## A target volume per atom among crystals that contain nitrogen

The question is which of 8 crystals that contain nitrogen reaches a volume per atom of 26.673 Å³, to within 0.100 Å³. Each candidate is calculated separately with PBE, using VASP 6.6.1.

The mean atomic mass is known for all candidates and is given below.

| candidate | structure | mean atomic mass (u) |
|---|---|---|
| C3N4 | P-6m2 | 13.15 |
| CaLi6N2 | P-6m2 | 12.19 |
| Hf2Si3N | R-3m | 75.87 |
| ZrN | rock salt | 52.62 |
| Zr3AlN4 | I4/mmm | 44.59 |
| AlIn3Sb2N2 | P-6m2 | 80.37 |
| GaN | I4/mmm | 41.87 |
| Y3AlN4 | I4/mmm | 43.72 |

To decide which candidate to try, we use what is known about crystals that contain nitrogen. Earlier results show that those with a higher mean atomic mass mostly have a larger volume per atom.

1. Candidate 1 is C3N4, with a calculated volume per atom of 11.083 Å³.
2. The result is below the target. The next choice is a crystal with a higher mean atomic mass: AlIn3Sb2N2, at 80.37 u. It gives 26.651 Å³.

This matches the target of 26.673 Å³ within the tolerance, so this crystal is the one we are looking for.